## Locating a target minimum direct gap among crystals that contain tellurium

Which of 11 crystals that contain tellurium has a minimum direct gap of 0.61 eV, within 0.08 eV, is determined with LDA in Quantum ESPRESSO 7.5, the minimum direct gap being calculated for one candidate at a time. The crystal structures had been relaxed beforehand with PBEsol.

For every candidate, the mean atomic mass is already available, as listed below.

```
candidate,structure,mean atomic mass (u)
Pb5Te4S,I4/mmm,157.85
Cd6Te5Se,P3m1,115.95
NaAsTeSe,P3m1,76.12
KLiTe,P4/nmm,57.88
MoTe2O9,Cmmm,41.26
Cs2TeCl6,Fm-3m,67.35
Pb3TeSeS,I4mm,143.37
Cs2Te3,Cmc2_1,129.72
IrSbTe,Pca2_1,147.19
WTeO6,Fm-3m,50.93
GePb4TeSe4,R3m,134.49
```

It is known from earlier results for crystals that contain tellurium that the minimum direct gap is mostly smaller when the mean atomic mass is higher. The search is directed accordingly.

For KLiTe, taken first, the minimum direct gap is found to be 2.35 eV. The result exceeds the target, and a candidate with a higher mean atomic mass is therefore chosen, namely Pb3TeSeS (143.37 u). It yields 0.36 eV. The last two results, joined by a straight line, suggest a mean atomic mass of about 132.63 u. Among those left, GePb4TeSe4 (134.49 u) is closest, and it gives 0.24 eV. Against the rule of thumb, the result for GePb4TeSe4 lies further from the target, so other factors besides the mean atomic mass must play a role. The search continues. As the value is too low, Cd6Te5Se is calculated next, its mean atomic mass being lower at 115.95 u. The result is 0.25 eV. As the value is too low, NaAsTeSe is calculated next, its mean atomic mass being lower at 76.12 u. The result is 0.66 eV. The target value of 0.61 eV is reached with this crystal, after five runs in total.